For Mo2Se3S (single layer), the aim is to find the biaxial strain in its plane at which the band gap comes to 1.40 eV within 0.02 eV. Calculations with PBE, carried out in FLEUR, settle the matter. All structures had first been relaxed with r2SCAN, and the present calculations were carried out on these relaxed structures. The calculations, however, can be carried out only at the settings -1.5, -0.75, 0, +0.75 and +1.5 %, and the answer must therefore be sought among these values.

We begin at 0 %, where the calculation gives 1.48 eV. Being too high, this calls for a change of setting, but its direction cannot be told from one run. A second run at +0.75 % gives 1.41 eV. This meets the target 1.40 eV within the tolerance, which concludes the search after two runs.